For WMoSi4 (Cmmm), we look for the thickness of a film with (010) faces that gives a density of states near the Fermi level of 0.416 states/eV per atom within 0.030 states/eV per atom. The density of states near the Fermi level is calculated with PBE, using GPAW 26.7.0. Only the following settings can be used in a run: 3.9, 7.9, 11.8 and 15.7 Å.

The first run, at 3.9 Å, gives 1.127 states/eV per atom.

The result of the first run, made at the edge of the range of settings, was above the target. This leaves settings on one side only. Of these, 11.8 Å is run next, with the result 0.420 states/eV per atom.

No further runs are needed, because this value is within the tolerance. In total, the search took two runs.